Matching a wanted surface energy within films that contain strontium

Which of 9 films that contain strontium has a surface energy of 0.66 J/m², within 0.02 J/m²? The surface energy is calculated with PBE in CP2K, one candidate at a time.

The following table lists the mean nearest-neighbour distance of the candidates. All values come from earlier calculations.

| candidate | crystal structure | film | mean nearest-neighbour distance (Å) |
|---|---|---|---|
| BaSrF4(11-20) | R-3m | 6.4 Å | 2.5280 |
| SrTiO3(100) | I4/mcm | 5.5 Å | 1.9787 |
| SrRuO3(001) | Pnma | 8.3 Å | 2.0587 |
| SrSnO3(001) | Pnma | 8.7 Å | 2.1559 |
| SrAgSeF(100) | P4/nmm | 6.3 Å | 2.5381 |
| SrSiN2(010) | P2_1/c | 3.6 Å | 1.8594 |
| SrTe(110) | rock salt | 18.7 Å | 3.2870 |
| SrNi2As2(101) | I4/mmm | 11.6 Å | 2.4964 |
| SrNi2Ge2(100) | I4/mmm | 4.2 Å | 2.4642 |

Earlier results for films that contain strontium show that those with a larger mean nearest-neighbour distance mostly have a lower surface energy. This guides the choice of candidate.

The first candidate is SrSiN2(010). Its surface energy comes out at 1.27 J/m². The result is too high. We turn to a larger mean nearest-neighbour distance and choose SrAgSeF(100) (2.5381 Å). It yields 0.65 J/m². This crystal meets the target of 0.66 J/m². No more candidates need testing.